What biaxial strain in the (0001) plane gives InN (wurtzite) the volume per atom we want?

We want the biaxial strain in the (0001) plane at which InN (wurtzite) has a volume per atom of 15.758 Å³, to within 0.020 Å³, and we find it with PET-OMat-S calculations in UPET 0.3.1. Runs are possible at -2.4, -1.6, -0.8 and 0 %, and at no other settings.

The search opens at 0 %, with a result of 16.087 Å³.

With the current value too high, we can use a simple physical fact. Stretching a crystal usually gives it more volume. Following this, the search moves to -0.8 % and obtains 15.929 Å³.

On a straight line through the last two points, the target sits at about -1.67 %. The closest setting available is -1.6 %, with a result of 15.760 Å³.

This is close enough to the target of 15.758 Å³, and the search stops.